This section describes a search for the strain along [1-100] under uniaxial stress that brings the mean nearest-neighbour distance of Ga3AlAs4 (R3m) to 2.4518 Å, within a tolerance of 0.0004 Å. All runs used PBEsol in the unnamed code. The setting can take only the values -1, 0, +1 and +2 %, and no other values were available for the calculations.

The first run, at 0 %, gives 2.4507 Å.

At this point the value is too low. It is known that stretching a crystal usually moves its atoms apart. Following this, we chose +1 %, which gives 2.4527 Å.

None of the settings reaches the target of 2.4518 Å within the tolerance. It lies between the results for the neighbours 0 % and +1 %. Of these, +1 % is closer, giving 2.4527 Å, and a straight line between the two results reaches the target at about +0.5 %.